We want to find which of 9 crystals with the zinc-blende structure has a mean nearest-neighbour distance of 2.5620 Å, within 0.0100 Å. We calculate the mean nearest-neighbour distance for one candidate at a time with PBE+D4 in VASP.

For every candidate, the mean atomic mass is already known. The table shows these values.

```
candidate  mean atomic mass (u)
GaP                          50
AlP                          29
InP                          73
HgTe                        164
HgS                         116
GaAs                         72
HgSe                        140
AlSb                         74
ZnTe                         96
```

For crystals with the zinc-blende structure, earlier results link a higher mean atomic mass to a larger mean nearest-neighbour distance in most cases, and this guides the choice.

We start with HgSe, whose mean nearest-neighbour distance comes out at 2.6774 Å. This is above the target, so we pick a crystal with a lower mean atomic mass next: HgS, with a mean atomic mass of 116 u. It gives 2.5654 Å. The result falls within the tolerance, so this is the crystal the search is after.